**Uniaxial stress of BP (zinc blende) as a function of strain along [111] under uniaxial stress**

Calculations with tblite 0.8.0 at the GFN1-xTB level are used to find the strain along [111] under uniaxial stress at which BP (zinc blende) has a uniaxial stress of −9.3 GPa ± 0.9 GPa. The permitted settings are -2.4, -1.2, +1.2 and +2.4 %. No other values can be requested.

Starting value: 8.2 GPa at +2.4 %. The current value is too high. Since more stretching needs more tensile stress, the next setting is −1.2 %, which gives −4.4 GPa. A linear estimate based on the last two runs gives −2.6 %. The closest available setting is −2.4 %. It yields −9.0 GPa. The result matches −9.3 GPa within the tolerance. The search ends after three runs.